Target: a volume per atom of 15.917 Å³ for W2MoO9 (Cmmm), tolerance 0.040 Å³. Variable: biaxial strain in the (001) plane. Calculations: MACE-MPA-0 in MACE 0.3.16. Calculations can be carried out for 0, +1, +2 and +3 % only, and at no other setting.

At +2 %, the first result is 16.230 Å³. Value so far: too high. Known behaviour: stretching a crystal usually gives it more volume. Next setting: 0 %, result 15.636 Å³. By a linear estimate, the target lies at about +0.9 %. Running at the nearest available setting, +1 %, gives 15.932 Å³. The target of 15.917 Å³ is met within tolerance, and the search stops here.